## Searching crystals of space group R3m that contain nitrogen for a wanted heat capacity at 300 K

We search 11 crystals of space group R3m that contain nitrogen for a heat capacity at 300 K of 15.29 J/(K·mol of atoms), within 0.20 J/(K·mol of atoms), using PBEsol calculations in VASP 6.6.1, one candidate after another. For every candidate, the mean atomic mass is already available:

| candidate | mean atomic mass (u) |
|---|---|
| ScInN2 | 46.9 |
| In2PN | 68.7 |
| InBSbN | 65.3 |
| GaAlN2 | 31.2 |
| AlBSbN | 43.4 |
| Al2PN | 24.7 |
| Ga2PN | 46.1 |
| GaInN2 | 53.1 |
| AlN | 20.5 |
| AlBPN | 20.7 |
| AlBAsN | 31.7 |

Earlier results for crystals of space group R3m that contain nitrogen show that those with a higher mean atomic mass mostly have a higher heat capacity at 300 K, and this guides the choice. First, Al2PN is calculated, giving 19.04 J/(K·mol of atoms). Since the result is too high, we pick a crystal with a lower mean atomic mass, namely AlN (20.5 u), and get 15.27 J/(K·mol of atoms). The search among the candidates therefore ends with this crystal, whose result lies within the tolerance.